The aim of this part of the work was to locate the strain along [001] under uniaxial stress for which the volume per atom of Si3Ge4Sn (Pmm2) equals 22.937 Å³ within a tolerance of 0.007 Å³. The calculations were carried out with PBEsol in GPAW 26.7.0. Since runs are possible only at -1.5, -1, -0.5 and 0 %, the answer is restricted to these values.

At 0 %, the initial run gives 22.980 Å³. It is known that stretching a crystal usually gives it more volume. As the current result was too high, this pointed to -1 % as the next setting, and the run there gave 22.887 Å³. Drawing a straight line through the last two points suggests that the target is reached at roughly -0.46 %. At the nearest available setting, -0.5 %, the calculation yields 22.934 Å³. The calculation at -0.5 % gives 22.934 Å³, which satisfies the target of 22.937 Å³. In total, three runs were needed.